Setting the biaxial strain in the (10-10) plane to obtain a target band gap for HfSiGe4N8 (R3m)

We want to know the biaxial strain in the (10-10) plane for which the band gap of HfSiGe4N8 (R3m) comes to 2.397 eV within 0.010 eV. Calculations with SCAN, carried out in VASP 6.6.1, will tell us. All calculations start from structures that were relaxed with r2SCAN in a previous step. The set of possible settings is fixed: runs can be made at -1.6, -0.8, 0, +0.8 and +1.6 %, but not at any other value.

At 0 %, where we start, the calculation gives 2.274 eV. That is below the target, but one point is not enough to know in which direction to move. A second run at +1.6 % gives 1.980 eV. Fitting a straight line through the last two runs, we expect the target at about -0.67 %, so the next run is at -0.8 %, the nearest possible setting. It gives 2.367 eV. The result improved but did not reach the target, so we continue to -1.6 %, where the calculation gives 2.399 eV. This lies within the tolerance of the target, so the search ends here. An interpolation between the runs places the exact value of 2.397 eV at about -1.550 %.